Finding the number of layers that gives ScAlO3 (P3m1) a target mean nearest-neighbour distance

Search over number of layers for ScAlO3 (P3m1), target mean nearest-neighbour distance 1.8528 Å within 0.0008 Å, using PBE+D3(BJ) in VASP 6.6.1. Runs are possible only at 1, 2, 3 and 4 layers.

At 4 layers the result is 1.8652 Å. Too high at the first run, which used the outermost setting. The next run therefore uses 3 layers and gives 1.8610 Å. Still short of the target. Continuing to 2 layers gives 1.8528 Å. This is within tolerance, and the search ends after three runs.